The question here is at which pressure the mean nearest-neighbour distance of TiAl2PbO6 (I-42m) reaches 1.971 Å, within 0.003 Å, and calculations with MACE-MPA-0 in MACE are used to answer it. The calculations, however, can be carried out only at the settings 0, 5, 10, 15 and 20 GPa, and the answer must therefore be sought among these values.

The first run, at 0 GPa, gives 1.992 Å. It is known that pressure usually brings the atoms closer together. With the current value too high, this fixes the side on which the search must continue, and the run with 5 GPa returned 1.979 Å. The last two runs, joined by a straight line, suggest that the target is reached at about 8.1 GPa. We therefore take 10 GPa, the nearest setting, and obtain 1.966 Å. With 5 GPa and 10 GPa adjacent among the available settings and their results lying on opposite sides of 1.971 Å, no setting remains that could satisfy the tolerance. The nearest result, 1.966 Å, comes from 10 GPa. A linear estimate between the two suggests that the target would be met at about 8.1 GPa.